### Which pressure gives Sc2Ge2Te3S2 (Cm) the mean nearest-neighbour distance I want

I wanted the pressure at which Sc2Ge2Te3S2 (Cm) has a mean nearest-neighbour distance of 2.639 Å, to within 0.002 Å. To find it, I ran PET-OMAD-S in UPET. I have 0, 1.5, 3 and 6 GPa to choose from when setting up runs, and nothing in between.

First run: 6 GPa, result 2.598 Å. The result so far is too low. Since pressure usually brings the atoms closer together, I moved to 3 GPa, which gives 2.619 Å. The linear estimate from the last two points is about 0.1 GPa. I ran the closest available setting, 0 GPa, and got 2.640 Å. This meets the target of 2.639 Å within the tolerance, and I stopped after three runs.